Adjustment of biaxial strain in the (001) plane to reach a specified volume per atom for BaSrRu2O6 (I-42m)

For BaSrRu2O6 (I-42m), the biaxial strain in the (001) plane yielding a volume per atom of 12.961 Å³ to within 0.030 Å³ is sought. PBE calculations with the unnamed code are used for this purpose. Only the settings -2, -1, 0, +1 and +2 % were accessible to the calculations.

A value of 12.808 Å³ results from the initial calculation at 0 %.

The value obtained so far was too low. Since stretching a crystal usually gives it more volume, the search was moved to +1 %, where 12.963 Å³ was obtained. This result is within the tolerance, so the search was concluded.